Searching films that contain lead for a chosen band gap

The search covers 14 films that contain lead. Its aim is a band gap of 0.70 eV, within 0.10 eV. Each step is one calculation with PBE in VASP 6.6.1. Earlier calculations provide the mean nearest-neighbour distance for all candidates. The table gives them.

```
candidate        crystal structure                     film  mean nearest-neighbour distance (Å)
SrPb(010)                     Cmcm                   18.6 Å                                 3.34
Mg6Si5Pb4(110)                   –  11 Å, Pb at the surface                                 2.75
PbSb2O6(11-20)               P-31m                    5.4 Å                                 1.99
Mg4SiPb(110)                     –  10 Å, Si at the surface                                 2.79
Si6SnPb(11-20)                 R3m                    8.2 Å                                 2.45
MgPbTeSe(11-20)                R3m                    4.3 Å                                 2.70
PbCO3(001)                    Pnma                   12.8 Å                                 1.55
AgPb(110)                CsCl type                   10.4 Å                                 3.10
BaPb(010)                     Cmcm                    6.5 Å                                 3.44
PbSe(001)                rock salt                   15.5 Å                                 2.98
SnPbTeS(11-20)                 R3m                    4.4 Å                                 2.76
CdPbTeSe(11-20)                R3m                    6.5 Å                                 2.78
Pb5SeS4(100)                  Immm                    8.6 Å                                 2.78
PbSnS2(10-10)                 R-3m                    3.6 Å                                 2.61
```

This search draws on earlier results for films that contain lead. In those, the band gap was mostly smaller when the mean nearest-neighbour distance was larger. The next candidate is chosen accordingly.

First, Pb5SeS4(100) is calculated. It gives 1.21 eV. The target is lower. Hence PbSe(001) is tried, whose mean nearest-neighbour distance is larger at 2.98 Å. Its value is 0.76 eV. The crystal matches the target within the tolerance. No further candidates are needed.